Screening films that contain selenium by ionisation energy

Which of these 11 films that contain selenium has an ionisation energy of 5.924 eV, within 0.060 eV? We find out by calculating one candidate after another with r2SCAN in VASP. Here is the band gap of each candidate, known from earlier calculations:

<table>
<tr><th>candidate</th><th>crystal structure</th><th>film</th><th>band gap (eV)</th></tr>
<tr><td>Pb4TeSeS2(100)</td><td>C2/m</td><td>14.1 Å</td><td>1.45</td></tr>
<tr><td>MgPb2Te2Se(110)</td><td>I4mm</td><td>6.3 Å</td><td>1.00</td></tr>
<tr><td>Cd3TeSe2(110)</td><td>Cmc2_1</td><td>13.0 Å</td><td>1.63</td></tr>
<tr><td>Pb2SeS(11-20)</td><td>R-3m</td><td>8.6 Å</td><td>1.51</td></tr>
<tr><td>Cd5Te4Se(100)</td><td>I-4m2</td><td>9.1 Å</td><td>1.72</td></tr>
<tr><td>RhPSe(001)</td><td>P2_13</td><td>11.6 Å</td><td>0.27</td></tr>
<tr><td>Mg2Zn2SeS3(11-20)</td><td>P3m1</td><td>7.9 Å</td><td>3.17</td></tr>
<tr><td>Cs2SeBr6(111)</td><td>Fm-3m</td><td>18.5 Å</td><td>2.20</td></tr>
<tr><td>AgSbSe(010)</td><td>Pnma</td><td>6.4 Å</td><td>0.98</td></tr>
<tr><td>Zn3SeS2(010)</td><td>Imm2</td><td>5.8 Å</td><td>2.50</td></tr>
<tr><td>Mg2TeSe(11-20)</td><td>–</td><td>8 Å, Te at the surface</td><td>3.29</td></tr>
</table>

In earlier results for films that contain selenium, band gap and ionisation energy mostly rise together: a larger band gap, a higher ionisation energy. That tells us where to look. Mg2TeSe(11-20) first. Its ionisation energy is 6.339 eV. Too high, so we go to a smaller band gap: Zn3SeS2(010) (2.50 eV), which gives 5.932 eV. That fits, so the search stops with this crystal after two runs.